Suppose we need the volume per atom of Na2SeO4 (Cmcm) to be 13.74 Å³, within 0.01 Å³. We find the strain along [010] under uniaxial stress that achieves this by calculating with r2SCAN in VASP at one setting after another. The available settings are -1.5, -0.75, 0, +0.75 and +1.5 %. Any answer therefore has to be one of these values.

We begin at −0.75 % and obtain 13.59 Å³. The result so far is too low. Since stretching a crystal usually gives it more volume, the next setting should lie on the side that corrects this, so we ran +0.75 %, which gave 13.70 Å³. Drawing a straight line through the last two results, we expect the target near +1.30 %. We take the closest setting we can, +1.5 %, and get 13.76 Å³. The target of 13.74 Å³ falls between the results of the neighbouring settings +0.75 % and +1.5 %. Because neither result is within the tolerance and there is nothing in between to try, the search ends here. The closest result, 13.76 Å³, comes from +1.5 %. A straight-line estimate between the two gives about +1.25 %.